Using SIESTA 5.4.2 with LDA, a series of runs for MgZnSi2N4 (Pc) was made to locate the pressure that gives a minimum direct gap of 4.67 eV to within 0.04 eV. Prior to computing the properties, each structure was relaxed with PBEsol. Runs are restricted to 0, 5, 10 and 20 GPa.

The search begins at 20 GPa, where the result is 4.97 eV. The first run was made at one end of the available range, and its result was too high. Only settings on one side of it therefore remain, and the next run uses 10 GPa, which gives 4.65 eV.

With this value inside the tolerance, the search is complete. Exactly 4.67 eV would correspond to about 10.62 GPa, as interpolation between the runs shows.